Screening crystals of space group Cm by minimum direct gap

The aim is to find, among 10 crystals of space group Cm, a crystal whose minimum direct gap comes to 1.939 eV within 0.200 eV. The minimum direct gap of one candidate at a time is calculated with PBE in Quantum ESPRESSO 7.5. The table below shows the mean nearest-neighbour distance of every candidate, as known from earlier calculations.

```json
[
  {"candidate": "GeSnTeSe", "mean nearest-neighbour distance (Å)": 2.807},
  {"candidate": "MgH4BrClO2", "mean nearest-neighbour distance (Å)": 1.398},
  {"candidate": "LuGa2InO6", "mean nearest-neighbour distance (Å)": 1.958},
  {"candidate": "Cd3Te2S", "mean nearest-neighbour distance (Å)": 2.694},
  {"candidate": "Al4As3P", "mean nearest-neighbour distance (Å)": 2.435},
  {"candidate": "YSc2Al2N5", "mean nearest-neighbour distance (Å)": 2.111},
  {"candidate": "Mg3BeO4", "mean nearest-neighbour distance (Å)": 1.822},
  {"candidate": "Cd5Te3Se2", "mean nearest-neighbour distance (Å)": 2.743},
  {"candidate": "ZrSiN2O", "mean nearest-neighbour distance (Å)": 1.786},
  {"candidate": "ZrHf3O8", "mean nearest-neighbour distance (Å)": 2.001}
]
```

Since earlier results for crystals of space group Cm show that those with a larger mean nearest-neighbour distance mostly have a smaller minimum direct gap, the mean nearest-neighbour distance served as a guide in choosing the next candidate.

The search begins with Cd5Te3Se2, and the calculation gives 0.381 eV.

Since the value lies below the target, the search moves to a smaller mean nearest-neighbour distance and takes Al4As3P (2.435 Å), which yields 1.760 eV.

This crystal is the one that was looked for, and the search stopped here.